At which pressure does the mean nearest-neighbour distance of Nb3RuCN2 (I4mm) reach 2.1366 Å, within 0.0004 Å? r2SCAN calculations in GPAW answer this. The accessible settings are limited to 0, 2, 4 and 6 GPa.

Run one, at 0 GPa: 2.1454 Å. The value so far is too high. Since pressure usually brings the atoms closer together, the next run uses 4 GPa, which gives 2.1395 Å. A straight line through the two latest results meets the target near 6.0 GPa, so the next run uses 6 GPa and gives 2.1366 Å. That result meets the target of 2.1366 Å within the tolerance. The search stops after three runs.

For reference, the full set of runs follows in chronological order.

```json
[
  {"pressure (GPa)": 0, "mean nearest-neighbour distance (Å)": 2.1454},
  {"pressure (GPa)": 4, "mean nearest-neighbour distance (Å)": 2.1395},
  {"pressure (GPa)": 6, "mean nearest-neighbour distance (Å)": 2.1366}
]
```